## Which pressure gives Hf (hcp) the wanted mean nearest-neighbour distance

For Hf (hcp), the pressure is changed until the mean nearest-neighbour distance comes to 3.1247 Å, within 0.0020 Å. Method: PBE. Program: GPAW. Runs are available only at 0, 1.5, 3 and 4.5 GPa.

Run 1 at 0 GPa gives 3.1373 Å. The value so far is too high. Since pressure usually brings the atoms closer together, the next setting is 1.5 GPa. It gives 3.1240 Å. This meets the target of 3.1247 Å. No further runs. Exactly 3.1247 Å would lie at about 1.42 GPa, interpolated between runs.